**Looking through crystals that contain lanthanum for a suitable elastic constant C44**

This part looks for a crystal among 14 crystals that contain lanthanum whose elastic constant C44 is 81 GPa, with a tolerance of 2 GPa. Candidates are calculated one after the other with MACE-MPA-0, using MACE. Earlier calculations give the mean nearest-neighbour distance for every candidate, as shown in the following table.

```
candidate            mean nearest-neighbour distance (Å)
LaLuCu2Te2O2 (P4mm)                               2.4634
La2TiPbO6 (R-3)                                   2.1246
La2LuScO6 (P3m1)                                  2.2360
La2TlCdAg4 (P4/mmm)                               3.1520
La2CuSi (P4/mmm)                                  3.1817
Ba2LaTi3O8 (P4/mmm)                               2.1606
La4Y2O9 (R3)                                      2.3602
La3Sn (Cu3Au type)                                3.5671
LaIrPb2O6 (R-3)                                   2.1472
NaLaTa2O6 (Fm-3m)                                 2.1780
La3Mg (Cu3Au type)                                3.6367
LaScCO (R3m)                                      2.4168
La2MgGeO6 (P4/mmm)                                2.0573
LaMn2Ge2C (P4/mmm)                                2.3109
```

Earlier results for crystals that contain lanthanum show that those with a larger mean nearest-neighbour distance mostly have a lower value of the elastic constant C44. This was used to guide the choice of candidates. The first calculation is for LaMn2Ge2C and gives 55 GPa. Since the result is below the target, a crystal with a smaller mean nearest-neighbour distance is chosen next. This is La2MgGeO6, whose mean nearest-neighbour distance is 2.0573 Å, and it gives 82 GPa. The result is within the tolerance, which means this crystal is the answer, found after two runs.